The aim is to find which of 16 crystals that contain strontium has a formation energy of -2.88 eV/atom, to within 0.10 eV/atom. The formation energy is calculated for one candidate at a time with SevenNet-l3i5 in SevenNet 0.13.0. The mean nearest-neighbour distance of each candidate, known from earlier calculations, is listed below.

\begin{tabular}{lrr}
\hline
candidate & structure & mean nearest-neighbour distance (Å) \\
\hline
Na4SrCS & P-6m2 & 2.69 \\
SrZrTi2O6 & R32 & 2.04 \\
Sr2AgO4 & I4/mmm & 2.15 \\
BaSrTiSnO6 & I-4 & 2.15 \\
SrFe2As2 & I4/mmm & 2.51 \\
Sr2CaRu3O9 & P4/mmm & 2.14 \\
SrZn2Ga2 & P4/nmm & 2.73 \\
SrZrO3 & cubic perovskite & 2.27 \\
SrZnAsF & P4/nmm & 2.55 \\
SrZrO3 & I4/mcm & 2.22 \\
SrCl2 & I4\_1/amd & 2.91 \\
Sr4Al3GaGe4 & P-6m2 & 2.81 \\
BaSrGe2S6 & P-6m2 & 2.61 \\
BaSrTi2O6 & P4/mmm & 2.16 \\
BaSrZr2O6 & Amm2 & 2.23 \\
SrCrCdBiSe6 & F-43m & 2.73 \\
\hline
\end{tabular}

Among crystals that contain strontium, a larger mean nearest-neighbour distance has mostly gone with a higher formation energy in earlier results. The search uses this to pick the next candidate. The first candidate is BaSrGe2S6, with a formation energy of -0.91 eV/atom. As the result is too high, the search moves to a smaller mean nearest-neighbour distance, choosing Sr2CaRu3O9 (2.14 Å). This gives -1.70 eV/atom. This is too high, so a crystal with a smaller mean nearest-neighbour distance is tried next: SrZrTi2O6, whose mean nearest-neighbour distance is 2.04 Å. It gives -2.92 eV/atom. This crystal is therefore the one that was looked for, and no further candidates need checking.